The question is at what biaxial strain in the (10-10) plane the mean nearest-neighbour distance of ZnSe (wurtzite) equals 2.483 Å, give or take 0.001 Å. Each run is a PBE calculation in GPAW 26.7.0. The available settings are -2.4, -1.2, 0, +1.2 and +2.4 %, and no others.

We start at 0 % and get 2.479 Å. We are too low at the moment. Since stretching a crystal usually moves its atoms apart, +1.2 % is the sensible next step. It comes out at 2.482 Å. Good enough. The search is finished.